## Screening crystals of two elements for a target band gap

The question was which of 13 crystals of two elements had a band gap of 4.175 eV, within 0.300 eV. The band gap was calculated for one candidate at a time with DD-r2SCANH in VASP 6.6.1. The structures used here had previously been relaxed with r2SCAN. The table below gives the mean atomic mass of every candidate, which was known beforehand.

```
candidate           mean atomic mass (u)
V2O5 (Pmmn)                           26
AlAs (zinc blende)                    51
Ga2O3 (R-3c)                          37
ZrO2 (P4_2/nmc)                       41
WO3 (R-3c)                            58
BAs (zinc blende)                     43
MgO (rock salt)                       20
SiO2 (P4_12_12)                       20
SrC2 (C2/m)                           37
SiO2 (C222_1)                         20
CdO2 (Pa-3)                           48
Al2O3 (Cmc2_1)                        20
In2S3 (I4_1md)                        65
```

Earlier results for crystals of two elements showed that those with a higher mean atomic mass mostly had a smaller band gap, and this guided the choice of candidates. Starting with SiO2 (P4_12_12), the band gap was found to be 10.519 eV. The result was too high. A candidate with a higher mean atomic mass was therefore chosen, CdO2 at 48 u, and it gave 3.911 eV. The search therefore ended with this crystal, which came within the tolerance of the target.